**Finding the share of Se replaced by S that gives GeSe2 (Ibam) a chosen density**

For GeSe2 (Ibam), I searched for the share of Se replaced by S that gives a density of 4.527 g/cm³ within 0.080 g/cm³, using calculations with PBE+D3(BJ) in VASP. Runs were possible only at 0, 25, 50, 75 and 100 %, so I had to choose from these values.

At 50 %, where I began, the value came out as 3.784 g/cm³. Since the result was too low and a single run did not show the direction, I ran a second calculation at 0 %, which gave 4.542 g/cm³.

Since this lies within the tolerance, I took it as the final result and stopped. If I interpolate between the runs, exactly 4.527 g/cm³ would be reached at about 1.0 %.